At what strain along [1-100] under uniaxial stress is the band gap of Mo2SeS3 (P3m1) equal to 0.601 eV, within 0.005 eV? LDA calculations in Quantum ESPRESSO give the answer. The crystal structures were relaxed beforehand with PBE+D3(BJ). The search is limited to 0, +1.2, +2.4 and +3.6 %, as runs at other settings are not possible.

A run at 0 % yields 0.619 eV. Starting at the extreme setting left a value that is too high. Every remaining setting lies on one side. The next run uses +2.4 % and gives 0.588 eV. A linear estimate from the last two runs puts the target near +1.4 %. The closest setting, +1.2 %, gives 0.601 eV. Close enough to the target. Search finished after three runs.